### Finding the pressure at which Pd2Pt2Si3Ge (Pm) reaches a given lattice parameter a

At what pressure does the lattice parameter a of Pd2Pt2Si3Ge (Pm) reach 5.50 Å, to within 0.01 Å? We answer this with calculations using PBEsol in GPAW 26.7.0. In this exercise the calculations can be carried out only at the settings 0, 5, 10, 15 and 20 GPa, so the answer must be chosen from among these values.

At 0 GPa, the starting point, the result is 5.60 Å. At this stage the value is too high. It is known that pressure usually shortens the lattice parameters, and so the setting 5 GPa should bring the value closer to the target. The run gives 5.55 Å.

If the last two results are joined by a straight line, the target falls at about 10.0 GPa. We calculate at 10 GPa, the available setting nearest to it, and get 5.50 Å. The result is within the tolerance of the target, so we stop here, having made three runs.